### Finding the shear strain between [100] and [001] that gives HfTi2V2N5 (Immm) a target mean nearest-neighbour distance

The goal is the shear strain between [100] and [001] that brings the mean nearest-neighbour distance of HfTi2V2N5 (Immm) to 2.077 Å, within 0.001 Å. We calculate with SevenNet-l3i5 in SevenNet 0.13.0. A run is possible at 0, +1.5, +3 and +4.5 %, and at no setting in between or beyond.

A first run at 0 % returns 2.086 Å. A value that is too high at the outermost setting leaves only one direction open. The search therefore tries +3 % next and obtains 2.069 Å. A straight line through the last two runs reaches the target at about +1.6 %. The nearest available setting is +1.5 %, which gives 2.077 Å. That matches the target of 2.077 Å within the tolerance, and the search ends after three runs.

This table collects the runs described so far and keeps their order of execution.

```
strain (%)	mean nearest-neighbour distance (Å)
0	2.086
3	2.069
1.5	2.077
```